Product of resistivity and mean free path of TiB2 (P6/mmm) as a function of biaxial strain in the (0001) plane

The aim is to set the biaxial strain in the (0001) plane so that TiB2 (P6/mmm) reaches a product of resistivity and mean free path of 21.4 ×10⁻¹⁶ Ω m², to within 0.1 ×10⁻¹⁶ Ω m². Calculations with r2SCAN in the unnamed plane-wave code are used for this. The available settings are -4.5, -3, -1.5 and 0 %. No others can be run.

We start at 0 %. The result is 21.8 ×10⁻¹⁶ Ω m². The first setting was the outermost one available. Its value was too high. So the remaining choices all lie on one side. We try -3 % next and obtain 21.4 ×10⁻¹⁶ Ω m². That is close enough to 21.4 ×10⁻¹⁶ Ω m². The search stops after two runs.